This protocol describes a search through 11 selenium-doped crystals for a change in volume per atom of 1.5 %, within 0.2 %. The candidates are calculated one by one with the unnamed plane-wave code at the r2SCAN+rVV10 level.

The table below lists the distance to the site's neighbours of each candidate, known from earlier calculations.

```
candidate  crystal structure                                                                 defect  mean distance to neighbours (Å)
ReWTeS3               P2_1/m                                             Se-doped, cell of 24 atoms                             2.53
SiC                   P6_3mc                                             Se-doped, cell of 48 atoms                             2.06
ZnGeP2                 I-42d                                             Se-doped, cell of 32 atoms                             2.50
YVO4                  I4_1/a                                             Se-doped, cell of 24 atoms                             2.27
Bi2TeO2               I4/mmm                                             Se-doped, cell of 25 atoms                             3.69
CdSiP2                 I-42d                                             Se-doped, cell of 32 atoms                             2.50
Sr3Ti2O7              I4/mmm                                             Se-doped, cell of 48 atoms                             2.40
WMo3Te4S4               P3m1                                             Se-doped, cell of 48 atoms                             2.56
In3Sb2As                Imm2                                             Se-doped, cell of 30 atoms                             2.77
Cu3TeS3Cl                 Cm  Se-doped, +0.5% biaxial strain in the (11-20) plane, cell of 32 atoms                             2.36
Sc2AlN3               P4/mmm                                             Se-doped, cell of 48 atoms                             2.45
```

The choice is guided by earlier results for selenium-doped crystals. In those, crystals with a larger distance to the site's neighbours mostly show a smaller change in volume per atom.

1. The first candidate is Se-doped Bi2TeO2. Its change in volume per atom comes out as −1.6 %.
2. We are below the target and go to a smaller distance to the site's neighbours: the calculation for Se-doped In3Sb2As, with a distance to the site's neighbours of 2.77 Å, yields 1.1 %.
3. A straight line through the two latest points gives a distance to the site's neighbours of about 2.63 Å. The nearest candidate left is Se-doped WMo3Te4S4 (2.56 Å), which gives 0.4 %.
4. Against expectation, the value for Se-doped WMo3Te4S4 moved away from the target. We keep in mind that the distance to the site's neighbours is only a rough guide and carry on. Since we are below the target, we move to a smaller distance to the site's neighbours. Se-doped Cu3TeS3Cl, at 2.36 Å, gives 0.1 %.
5. Contrary to the rule of thumb, Se-doped Cu3TeS3Cl took us further from the target. The distance to the site's neighbours evidently does not decide everything, and the search goes on. We are below the target and go to a smaller distance to the site's neighbours: the calculation for Se-doped SiC, with a distance to the site's neighbours of 2.06 Å, yields 1.5 %.

This crystal is therefore the one we were looking for, and the search ends after five runs.